### A search over crystals that contain tungsten for a given volume per atom

The task is to pick out, from 11 crystals that contain tungsten, a crystal whose volume per atom is 15.928 Å³ within 0.300 Å³. Each candidate is calculated in turn with PBE, using VASP 6.6.1.

Below, each candidate is listed with its mean atomic mass, which was known beforehand.

| candidate | mean atomic mass (u) |
|---|---|
| AlW2Mo (Imm2) | 122.7 |
| HfWO2 (P-6) | 98.6 |
| WMo2 (P-3m1) | 125.2 |
| TiCu2W (P4mm) | 89.7 |
| WSiGe2O8 (Immm) | 40.4 |
| TaNb4W8Mo (Amm2) | 151.4 |
| Co3Ru3WMo (Pm) | 95.0 |
| TiAg2WS6 (R3) | 64.0 |
| WMo7N8 (P2/m) | 60.5 |
| V2WCN2 (P3m1) | 54.3 |
| Ta3Cr2WC6 (P3) | 75.2 |

Among crystals that contain tungsten, a higher mean atomic mass has mostly gone with a larger volume per atom in earlier results. That helped decide which candidate to try. First came WMo7N8. Its volume per atom came out at 10.098 Å³. The result lies below the target. The next candidate was AlW2Mo, with a higher mean atomic mass of 122.7 u, and it gave 15.720 Å³. Since that is close enough to 15.928 Å³, this crystal is the one the search was meant to find, and the search ends after two runs.